We now ask at which biaxial strain in the (001) plane the strain normal to the plane of HfVO4 (Pc) reaches 1.794 %, to within 0.200 %, and we answer this with calculations using PBEsol in Quantum ESPRESSO. In answering this, we are restricted to the settings at which a run can be made, namely -2, -1, +1 and +2 %.

Our first run is made at +2 % and returns −1.648 %. We know that a crystal that is stretched in a plane usually gets thinner across it. With the current value too low, this points us toward +1 %, and the run there gives −0.839 %. By a linear estimate from the last two runs, the target should lie at about −2.3 %. The run at −2 %, the nearest setting available, gives 1.758 %. Since this is within the tolerance of the target, the search ends at this point.